Here the pressure serves as the setting to be tuned. The goal is a basal-plane phonon-limited resistivity at 300 K of 7.86 μΩ cm for VB2 (P6/mmm), within 0.08 μΩ cm, as calculated with PBEsol in the unnamed code. The available runs cover the settings 0, 5, 10 and 15 GPa. No other setting can be run.

At 0 GPa, the result is 8.45 μΩ cm. The first run was made at an extreme setting. Its result was too high. This left only the settings on one side as candidates. The next choice was 5 GPa, which gave 7.82 μΩ cm. This value is within the tolerance. The search ends after two runs. An interpolation between the runs places the exact value of 7.86 μΩ cm at about 4.68 GPa.